### Matching a wanted surface energy within films with (11-20) faces

Among 13 films with (11-20) faces, we seek one whose surface energy equals 0.250 J/m² within 0.050 J/m², evaluating the candidates one after another with PBEsol in VASP.

The table below gives the mean nearest-neighbour distance of each candidate, taken from earlier calculations.

```
candidate,crystal structure,film,mean nearest-neighbour distance (Å)
TiMoN2(11-20),P-6m2,3.5 Å,1.961
Ga2AsP(11-20),R3m,5.9 Å,2.366
Al4GaSb2As3(11-20),R3m,8.3 Å,2.507
AlB2N3(11-20),P3m1,8.2 Å,1.563
Cs2O(11-20),R-3m,8.3 Å,2.627
MgZnHgTe3(11-20),P3m1,9.0 Å,2.683
Y2AlInN4(11-20),P3m1,5.4 Å,2.026
CsInO2(11-20),P6_3/mmc,3.4 Å,2.257
VC(11-20),WC type,9.8 Å,2.012
Sc2Ni2SnTe(11-20),R3m,4.3 Å,2.422
Y2CoAgBi2(11-20),R3m,4.6 Å,2.616
CoAg(11-20),WC type,6.7 Å,2.439
Al2AsP(11-20),R3m,3.9 Å,2.329
```

The choice of candidates was guided by earlier results for films with (11-20) faces, in which a larger mean nearest-neighbour distance mostly came with a lower surface energy. Starting with VC(11-20), the calculated surface energy is 2.800 J/m². The result is above the target, so MgZnHgTe3(11-20), with a larger mean nearest-neighbour distance of 2.683 Å, is calculated next and gives 0.251 J/m². This crystal therefore meets the target of 0.250 J/m², which completes the search after two runs.